Screening crystals of space group Fmm2 that contain nitrogen for a chosen effective hole mass

I searched 9 crystals of space group Fmm2 that contain nitrogen for one with an effective hole mass of 0.96 mₑ, allowing 0.03 mₑ either way. The effective hole mass of each candidate came from a separate PBEsol calculation in VASP.

Previous calculations provide the minimum direct gap of all candidates, as follows:

```
candidate     minimum direct gap (eV)
Rb2Ti2Cu2PN3                    0.951
Rb2Ti2Au2PN3                    0.847
La3GeN3O2                       2.068
Cs2Zr2Au2PN3                    0.706
K2Zr2Au2PN3                     0.423
Rb2Hf2Au2PN3                    0.684
Y3GeN3O2                        2.422
Rb2Zr2Au2PN3                    0.557
Rb2Ti2Ag2PN3                    0.549
```

A helpful pattern from earlier work on crystals of space group Fmm2 that contain nitrogen is that those with a larger minimum direct gap mostly have a larger effective hole mass. We can use that to decide which candidate to try.

1. For the first run I took K2Zr2Au2PN3, and the result is 0.25 mₑ.
2. The value is too low. Going to a larger minimum direct gap leads to La3GeN3O2 at 2.068 eV, which gives 1.10 mₑ.
3. The value is too high. Going to a smaller minimum direct gap leads to Rb2Ti2Cu2PN3 at 0.951 eV, which gives 1.00 mₑ.
4. A linear estimate from the last two runs gives a minimum direct gap of roughly 0.504 eV. The nearest crystal still available is Rb2Ti2Ag2PN3 (0.549 eV), with a result of 0.96 mₑ.

This is close enough to the target of 0.96 mₑ, so the search ends here, after four runs.